To find the biaxial strain in the (0001) plane that brings the minimum direct gap of BaCaF4 (R-3m) to 6.67 eV within 0.01 eV, a series of AM05 calculations was run in SIESTA. All structures had been relaxed beforehand at the PBE level. Calculations are, however, available only at -1, 0, +1 and +2 %, so the answer must be drawn from these settings alone.

At 0 %, the calculation yields 6.62 eV. The value falls short of the target. Since one run alone does not reveal the direction of change, a further calculation is performed at +1 %, yielding 6.58 eV. Drawing a straight line through the two most recent results, one expects the target at roughly −1.2 %. At −1 %, the nearest available setting, the value is 6.67 eV. With the target met to within the tolerance, nothing further is required.